# In-plane stress of Fe7Pt (Cmmm) as a function of biaxial strain in the (010) plane

Task: find the biaxial strain in the (010) plane at which Fe7Pt (Cmmm) has an in-plane stress of −9.787 GPa (tolerance 0.800 GPa). Method: PBEsol, in VASP. Only the settings -2, -1, +1 and +2 % are available for calculation.

The first run is at +2 % and gives 6.884 GPa. The value is too high. Given that more stretching needs more tensile stress, the appropriate next setting is +1 %. The run with +1 % gives 3.790 GPa. Since the last step did not go far enough, the next run is further on, at −1 %. Result: −4.434 GPa. By a straight line through the last two points, the target lies at about −2.3 %. Next run at −2 %, the nearest possible setting, gives −9.542 GPa. This is close enough to the target, and the search ends here after four runs.

The runs, in order of execution:

```json
[
  {"strain (%)": 2, "in-plane stress (GPa)": 6.884},
  {"strain (%)": 1, "in-plane stress (GPa)": 3.790},
  {"strain (%)": -1, "in-plane stress (GPa)": -4.434},
  {"strain (%)": -2, "in-plane stress (GPa)": -9.542}
]
```